The question is which of 15 crystals with the zinc-blende structure has a band gap of 0.246 eV, within 0.060 eV. The band gap is calculated with PBEsol in Elk, one candidate at a time. Before these calculations, the structures had been relaxed with a different method, PBE.

The mean atomic mass of each candidate, known in advance, is listed here.

| candidate | mean atomic mass (u) |
|---|---|
| GaP | 50 |
| InN | 64 |
| TaC | 96 |
| AlP | 29 |
| ZnO | 41 |
| TcN | 56 |
| TiC | 30 |
| MgSe | 52 |
| SnC | 65 |
| BP | 21 |
| TiGe | 60 |
| TaGe | 127 |
| GeSn | 96 |
| HfC | 95 |
| AlSb | 74 |

Looking at earlier results for crystals with the zinc-blende structure, the ones with a higher mean atomic mass mostly show a smaller band gap, so the mean atomic mass serves as a guide in the choice.

The first candidate is SnC, and its band gap comes out at 0.626 eV. The result is above the target, so I moved to a crystal with a higher mean atomic mass, namely AlSb (74 u). That gives 1.176 eV. The result for AlSb moved away from the target. The mean atomic mass is a guide here, not the whole story. We are above the target, so I chose TaC, which has a higher mean atomic mass (96 u). The calculation gives 0.000 eV. Fitting a straight line to the last two results gives a mean atomic mass of about 91 u. The remaining candidate closest to that is HfC (95 u), and it comes out at 0.236 eV. So this crystal is the one, found after four runs.